We look for the biaxial strain in the (10-10) plane at which SiC (wurtzite) has a density of 3.089 g/cm³, within 0.010 g/cm³, and run PBE calculations in VASP 6.6.1 to find it. The data set contains runs at 0, +1.5, +3 and +4.5 % only.

The search begins at 0 %, which gives 3.172 g/cm³. The value so far is too high. Since stretching a crystal usually lowers its density, the search moves to +1.5 %, which gives 3.093 g/cm³. The target, 3.089 g/cm³, is reached within the tolerance, and the search stops.